It is to be determined at which biaxial strain in the (010) plane the density of CoSb2 (Pnnm) reaches 8.70 g/cm³, within 0.02 g/cm³. This is answered by calculations with PBEsol in VASP 6.6.1. Only the settings -3, -2, -1 and 0 % are available for runs.

At −3 %, a value of 8.97 g/cm³ is obtained in the first run. The next setting is −1 %, since the value so far is too high and stretching a crystal usually lowers its density. The run with −1 % returns 8.69 g/cm³. This is within the tolerance around the target of 8.70 g/cm³, and the search is ended after two runs. For a result of exactly 8.70 g/cm³, interpolation between the runs gives a setting of approximately −1.07 %.